Controlling the formation energy of Sc3Al3Ga5BN12 (P31m) through the share of Ga replaced by In

Which share of Ga replaced by In brings the formation energy of Sc3Al3Ga5BN12 (P31m) to −1.140 eV/atom, within 0.010 eV/atom, was established by successive r2SCAN calculations with VASP 6.6.1. Only the settings 0, 40, 60, 80 and 100 % can be examined, as the runs are restricted to these values.

The search begins at 40 %, where the value is −1.052 eV/atom. This is too high, and a single run does not show in which direction to move, so a second calculation is made at 60 %. It gives −0.978 eV/atom. According to a linear estimate from the last two runs, the target lies near 16 %. At 0 %, the nearest setting available, the calculation yields −1.137 eV/atom. This lies within the tolerance, and the search ended there.

The following table gathers all of the runs described above, arranged in the order in which they were made.

```
share replaced (%)  formation energy (eV/atom)
40                                      −1.052
60                                      −0.978
0                                       −1.137
```